The goal is a lattice parameter a of 3.975 Å, within 0.050 Å, found among 13 crystals with the wurtzite structure. The lattice parameter a of each candidate is calculated in turn with optB88-vdW in CP2K 2026.2.

The candidates and their known mean atomic mass are as follows.

| candidate | mean atomic mass (u) |
|---|---|
| CdTe | 120.0 |
| AlN | 20.5 |
| SiC | 20.0 |
| InN | 64.4 |
| SiGe | 50.4 |
| BP | 20.9 |
| AlSb | 74.4 |
| CuH | 32.3 |
| GaP | 50.3 |
| CdSe | 95.7 |
| HgSe | 139.8 |
| GaN | 41.9 |
| SnC | 65.4 |

We can use a trend seen before in crystals with the wurtzite structure: a higher mean atomic mass mostly comes with a larger lattice parameter a. It points to the next candidate. We start with CdTe and get 4.694 Å. The last result sits above the target. Next comes AlSb, with its lower mean atomic mass of 74.4 u, and it gives 4.389 Å. Since the result is too high, we turn to GaP, which has a lower mean atomic mass (50.3 u). It gives 3.893 Å. By a linear estimate, the target needs a mean atomic mass of about 54.3 u. Among the remaining crystals, SiGe is closest at 50.4 u. Its result is 3.955 Å. Found it after four runs. The search ends.